Calculations with PBE in VASP 6.6.1 are used to search 10 crystals of space group I4mm that contain nitrogen. The target is a density of states near the Fermi level of 0.41 states/eV per atom, with a tolerance of 0.01 states/eV per atom. One candidate is calculated at a time. Earlier calculations give the mean nearest-neighbour distance for every candidate. The following table lists them.

| candidate | mean nearest-neighbour distance (Å) |
|---|---|
| ZrNbCrN3 | 2.09 |
| HfTi2CN2 | 2.12 |
| TiNb2CN2 | 2.15 |
| Hf2Nb2MoN5 | 2.19 |
| Nb3RuCN2 | 2.15 |
| Zr2Nb3C2N3 | 2.22 |
| ZrHf2C2N | 2.29 |
| Zr2Ta3C2N3 | 2.22 |
| Zr2V3C2N3 | 2.07 |
| Hf2NbC2N | 2.26 |

For crystals of space group I4mm that contain nitrogen, earlier results indicate that the mean nearest-neighbour distance and the density of states near the Fermi level tend to move in opposite directions. This informs which candidate to try.

The first candidate is Zr2V3C2N3. Its density of states near the Fermi level comes out as 0.70 states/eV per atom.

The result lies above the target. We therefore turn to a crystal with a larger mean nearest-neighbour distance: Zr2Nb3C2N3, at 2.22 Å. Its value is 0.38 states/eV per atom.

The value is too low. A smaller mean nearest-neighbour distance is called for, so Hf2Nb2MoN5 comes next (2.19 Å). The result is 0.41 states/eV per atom.

This is the crystal we were looking for.